The question is which of 9 point defects in crystals that contain tungsten reaches a defect formation energy of 3.04 eV, to within 0.05 eV. Each candidate is calculated in turn using PET-OMAD-S+D3(BJ) in UPET.

Earlier calculations give the following values of maximum shift of a host atom for the candidates.

```
candidate	crystal structure	defect	max. shift of a host atom (Å)
W2Se3S	P3m1	S-on-Se antisite (site 3 of 3), cell of 24 atoms	0.021
WMoSe2S2	P3m1	Se vacancy (next to 3 W), cell of 23 atoms	0.037
W2Mo2Se5S3	Pm	S vacancy (site 1 of 3), cell of 23 atoms	0.070
WMoSe4	P-3m1	Se-on-Mo antisite, cell of 36 atoms	0.167
W3MoS8	Imm2	S vacancy (site 2 of 4), cell of 23 atoms	0.039
W4Se7S	P3m1	S-on-W antisite (site 2 of 4), cell of 36 atoms	0.094
WMoSeS3	P3m1	S vacancy (site 2 of 3), cell of 23 atoms	0.033
W4Te3Se5	P3m1	Se-on-W antisite (site 4 of 4), cell of 36 atoms	0.248
W3MoSe6S2	P3m1	Se vacancy (site 3 of 6), cell of 35 atoms	0.068
```

Among point defects in crystals that contain tungsten, a larger maximum shift of a host atom has mostly come with a higher defect formation energy in earlier results. The search used this to decide which candidate to try. The first calculation, for the S-on-W antisite in W4Se7S, gives 4.33 eV. Because this is too high, we move to a smaller maximum shift of a host atom and calculate the S vacancy in WMoSeS3, whose maximum shift of a host atom is 0.033 Å. This gives 3.64 eV. The value lies above the target. The next candidate, the S-on-Se antisite in W2Se3S, has a smaller maximum shift of a host atom of 0.021 Å and gives -0.66 eV. The target was 3.04 eV. Judging by the results and the guiding rule, this requires a maximum shift of a host atom from 0.021 Å to 0.033 Å. No candidate left to try has a value in this window, so the search stops. The nearest value found was 3.64 eV, for the S vacancy in WMoSeS3.